At what thickness of a hydrogen-capped film with (110) faces does the band gap of Si (diamond) come to 1.50 eV, give or take 0.06 eV? This search answers the question with rev-vdW-DF2 calculations run in VASP 6.6.1. The atomic positions and cell shapes had already been relaxed with PBEsol, not with the method used for these calculations. Runs are available at 3.8, 5.8, 7.7 and 9.6 Å and at no other settings.

The search opens with a run at 9.6 Å, which gives 1.06 eV. With the starting setting at the edge of what is available and its result below the target, the search can only proceed in one direction. It moves to 7.7 Å, where the calculation returns 1.23 eV.

The result moved the right way but is still short of the target, so we go on to 5.8 Å, which gives 1.52 eV. With this result inside the tolerance, we stop after three runs.